# Searching crystals of space group R3 for a target effective hole mass

The task is to find which of 11 crystals of space group R3 has an effective hole mass of 0.678 mₑ, to within 0.100 mₑ. We work through the candidates one by one. The calculations use PBE in GPAW.

The following table gives the band gap of every candidate, taken from earlier calculations.

```
candidate       band gap (eV)
In3BiO6                  1.75
AlGa5As4P2               0.68
Al8AsP7                  0.90
MgZnSiSnO6               2.73
Ba3Mg2CdB3O9F3           3.53
ScAl2BiO6                3.00
Lu2AlGaO6                3.95
Al3InO6                  3.51
Y3ScIn4O12               2.59
Li2NbBiO6                1.45
HfFe2PbO6                0.94
```

I used a trend from earlier results for crystals of space group R3. In these, a larger band gap mostly comes with a larger effective hole mass. The search begins with AlGa5As4P2. Its effective hole mass is 0.149 mₑ. The value is too low, so the next crystal needs a larger band gap. We try Li2NbBiO6 (1.45 eV) and get 2.077 mₑ. From the last two results, a straight line suggests a band gap near 0.89 eV. We take Al8AsP7, whose band gap is 0.90 eV. The result is 0.295 mₑ. Fitting a straight line to the last two results, we expect the target at a band gap of about 1.02 eV. The best match left is HfFe2PbO6, with 0.94 eV. This gives 1.851 mₑ. After four runs, the search did not find the wanted crystal. Its band gap should lie between 0.90 eV and 0.94 eV, given the search rule and the results so far. We have no untried candidate with a band gap in that range. Of the crystals we tried, Al8AsP7 came closest, with 0.295 mₑ.